At what pressure does the lattice parameter a of AlN (wurtzite) come to 3.1000 Å, within 0.0020 Å? To find out, calculations were run with r2SCAN+D4 in the unnamed code. Calculations are available only at the settings 0, 3, 6, 9 and 12 GPa.

The first run, at 9 GPa, gives 3.0617 Å. At this stage the value was too low. It is known that pressure usually shortens the lattice parameters. The search therefore turned to 6 GPa, and the result was 3.0735 Å. The last two results, joined by a straight line, point to about −0.7 GPa. Since the nearest available setting is 0 GPa, the next run is made there. It gives 3.0990 Å. The result falls within the tolerance, which ends the search after three runs.